A crystal with a set ionisation energy, sought among films that contain fluorine

Sought: which of 11 films that contain fluorine has an ionisation energy of 8.39 eV, within 0.20 eV. The ionisation energy is calculated with r2SCAN in VASP, one candidate at a time. Values of mean nearest-neighbour distance from earlier calculations are given for each candidate in the table below.

| candidate | crystal structure | film | mean nearest-neighbour distance (Å) |
|---|---|---|---|
| LuF3(11-20) | P-3m1 | 5.8 Å | 2.1482 |
| BaClF(100) | P4/nmm | 4.3 Å | 2.7125 |
| NaBF4(001) | Cmcm | 6.9 Å | 1.5447 |
| LuOF(0001) | R-3m | 18.6 Å | 2.2647 |
| MgF2(001) | rutile | 6.0 Å | 1.8909 |
| ZnF2(110) | rutile | 13.6 Å | 1.9885 |
| SrBrF(100) | P4/nmm | 6.3 Å | 2.6899 |
| BeF2(0001) | P3_121 | 10.4 Å | 1.5068 |
| Cs2PtF6(110) | Fm-3m | 6.3 Å | 2.1986 |
| CaZnF4(001) | I4_1/a | 11.0 Å | 1.9820 |
| SrZnAsF(100) | P4/nmm | 8.1 Å | 2.4333 |

The choice was guided by earlier results for films that contain fluorine: where the mean nearest-neighbour distance is larger, the ionisation energy is mostly lower. For SrZnAsF(100), taken first, the ionisation energy is 3.71 eV. The value lies below the target. A smaller mean nearest-neighbour distance is therefore sought, and BeF2(0001), at 1.5068 Å, gives 10.16 eV. The last two results, joined by a straight line, point to a mean nearest-neighbour distance of about 1.7610 Å. Nearest among those left is MgF2(001) (1.8909 Å), which gives 8.69 eV. Linear estimate: a mean nearest-neighbour distance of about 1.9693 Å. Nearest remaining candidate: CaZnF4(001), at 1.9820 Å. Result: 8.64 eV. The value lies above the target. A larger mean nearest-neighbour distance is therefore sought, and ZnF2(110), at 1.9885 Å, gives 8.51 eV. This crystal meets the target. The search was completed in five runs.